### Volume per atom of KLaSiS4 (P2_1/m) as a function of strain along [100] under uniaxial stress

Calculations with MACE-MPA-0, carried out in MACE, are used to find the strain along [100] under uniaxial stress that brings the volume per atom of KLaSiS4 (P2_1/m) to 26.67 Å³, within 0.01 Å³. Calculations are available only at the following settings: -1.5, -1, -0.5 and 0 %.

Starting at 0 % yields 26.79 Å³. It is known that stretching a crystal usually gives it more volume. With the current value too high, the next run uses -0.5 % and yields 26.75 Å³. The last two runs, joined by a straight line, point to roughly -1.50 %. -1.5 % is the closest setting available and yields 26.67 Å³. That result meets the target of 26.67 Å³ within the tolerance, so no further runs are needed.